The search covers 10 films that contain silicon, with the goal of a surface energy of 0.9 J/m² to within 0.1 J/m². Candidates are calculated one by one with PBEsol as implemented in SIESTA.

From earlier calculations, the mean nearest-neighbour distance is known for every candidate. The values are shown below.

```
candidate      crystal structure    film  mean nearest-neighbour distance (Å)
TiVSi4(010)                 Amm2   3.5 Å                               2.4808
TiSi2(001)                  Cmcm   7.2 Å                               2.4664
SrZn2Si2(010)               Imm2   8.9 Å                               2.6079
PtSi(010)                   Pnma   5.5 Å                               2.3914
TiPtSi2(100)              Pmn2_1   4.0 Å                               2.4553
Pt2SiSn(100)              Pmn2_1   7.2 Å                               2.4484
BaSi2(11-20)           CdI2 type  10.2 Å                               2.7219
PdPtSi(100)                I-4m2   6.0 Å                               2.4061
SiC(10-10)             NiAs type   9.9 Å                               2.0012
CoNiSiGe(110)             Pmc2_1   8.4 Å                               2.2629
```

The choice is guided by earlier results for films that contain silicon, in which a larger mean nearest-neighbour distance was mostly accompanied by a lower surface energy.

1. For the first candidate, PdPtSi(100), the calculated surface energy is 1.6 J/m².
2. This is too high, so the next candidate should have a larger mean nearest-neighbour distance: SrZn2Si2(010), with 2.6079 Å. It gives 0.9 J/m².

This is close enough to the target of 0.9 J/m², and the search among the crystals ends here.